Selecting one of the crystals that contain sulfur by its minimum direct gap

We want a crystal among 14 crystals that contain sulfur whose minimum direct gap is 4.91 eV to within 0.10 eV. Each candidate is calculated separately with G0W0@HSE06 in VASP. All structures were taken from an earlier relaxation with r2SCAN.

The candidates and their known mean atomic masses:

\begin{tabular}{lr}
\hline
candidate & mean atomic mass (u) \\
\hline
NaGaHg2Se3S (Cm) & 95.4 \\
MgSnPbS3 (P3m1) & 74.4 \\
InCu2BS4 (I-4) & 47.6 \\
SiS2 (I-42d) & 30.7 \\
ZnCd3S4 (P3m1) & 66.4 \\
MgZnS2 (R3m) & 38.5 \\
MgS (P6\_3mc) & 28.2 \\
Zn2BeSeS2 (P3m1) & 47.1 \\
ZnAg2SnS4 (Ama2) & 66.0 \\
HfSnS4 (I-4) & 70.9 \\
CdS (zinc blende) & 72.2 \\
NaIrS2 (P-3m1) & 69.8 \\
CdS (P6\_3mc) & 72.2 \\
LiIrS2 (P-3m1) & 65.8 \\
\hline
\end{tabular}

In earlier results on crystals that contain sulfur, the minimum direct gap was mostly smaller for those with a higher mean atomic mass. This trend guides the choice.

The search starts with CdS (zinc blende), which yields 2.50 eV. The result lies below the target. A crystal with a lower mean atomic mass comes next, SiS2 (30.7 u), and gives 4.96 eV. SiS2 gives 4.96 eV and thus meets the target of 4.91 eV.